## Tuning the mean nearest-neighbour distance of Co3Ni2Pd5 (P3m1) by pressure

This exercise finds the pressure giving Co3Ni2Pd5 (P3m1) a mean nearest-neighbour distance of 2.527 Å, within 0.001 Å. All runs are PBE calculations in VASP 6.6.1. The calculations can be set up for the following settings and no others: 0, 2.5, 5 and 7.5 GPa.

The first run, at 0 GPa, gives 2.557 Å. The value so far is too high. Since pressure usually brings the atoms closer together, the next run uses 2.5 GPa. It gives 2.546 Å. The last two runs define a line that meets the target near 6.8 GPa. Running at 7.5 GPa, the nearest setting, gives 2.527 Å. The value is close enough to the target, so the search ends after three runs.